Crystals of two elements: locating a target mean nearest-neighbour distance

Calculations with PBEsol in VASP, done one candidate at a time, are used to find which of 9 crystals of two elements has a mean nearest-neighbour distance of 1.8481 Å within 0.0500 Å.

Each candidate's mean atomic mass, known beforehand, is given in the following table.

| candidate | structure | mean atomic mass (u) |
|---|---|---|
| Fe4N | P-43m | 47.5 |
| HfBe7 | P-6m2 | 30.2 |
| Fe3Si | Pm-3n | 48.9 |
| AlIn | CsCl type | 70.9 |
| CuAg | P4/mmm | 85.7 |
| YP2 | P6/mmm | 50.3 |
| MoB4 | Immm | 27.8 |
| Pt2Ge3 | Pnma | 121.6 |
| ZrCd2 | I4/mmm | 105.3 |

In earlier results for crystals of two elements, crystals whose mean atomic mass is higher mostly had a larger mean nearest-neighbour distance. The search follows this rule within the family. For ZrCd2, the first candidate, the calculation gives 3.0278 Å. Too high a value calls for a lower mean atomic mass. The candidate MoB4, with 27.8 u, is calculated next and gives 1.8600 Å. This crystal matches the target of 1.8481 Å and is the one that was looked for. The search ends after two runs.